# Finding the share of Te replaced by S that gives ZrTeSe (single layer) the lattice parameter a we want

Our goal here is a lattice parameter a of 3.878 Å for ZrTeSe (single layer), within 0.008 Å. We vary the share of Te replaced by S and calculate each setting with MACE-MPA-0 in MACE. We can only run calculations at 0, 25, 50, 75 and 100 %, so those are the settings we have to work with.

We begin with 100 %, which gives 3.763 Å. Starting at an end of the range, we get a value that is too low. That leaves one direction to search in. 50 % comes next and gives 3.833 Å. We take a linear estimate through the last two runs: about 18 %. The nearest available setting, 25 %, gives 3.873 Å. Close enough: the result sits within the tolerance, so the search ends here.